This section searches 13 crystals of space group P1 for a volume per atom of 15.8 Å³, with a tolerance of 1.0 Å³. Each candidate is calculated in turn with PBEsol using VASP. The mean atomic mass of each candidate is already known and is listed below.

| candidate | mean atomic mass (u) |
|---|---|
| Ni11Si4 | 50.5 |
| As2Se | 76.3 |
| LiH | 4.0 |
| KSnBr5 | 79.6 |
| CaScBr5 | 69.2 |
| H8C2O | 4.4 |
| Ga2SbP3 | 59.0 |
| Zn5Ru4Sn7 | 97.6 |
| KBr | 59.5 |
| Sn2PbSb4 | 133.1 |
| In2SbAs | 106.6 |
| ZrS4 | 43.9 |
| KScS2 | 37.0 |

Earlier results for crystals of space group P1 show that those with a higher mean atomic mass mostly have a larger volume per atom. This guides the choice of candidates. The first candidate is CaScBr5, with a volume per atom of 32.9 Å³. Too high a value calls for a lower mean atomic mass, so H8C2O (4.4 u) follows. It gives 8.9 Å³. From a linear estimate, the target corresponds to a mean atomic mass of about 23.0 u. The search continues with KScS2, whose mean atomic mass of 37.0 u is nearest, and obtains 22.8 Å³. Taken together with the rule that guided the search, the results so far place the mean atomic mass of the wanted crystal between 4.4 u and 37.0 u. None of the untried candidates has a mean atomic mass in that interval, so the search ends here after three runs. The closest result was that of H8C2O, at 8.9 Å³.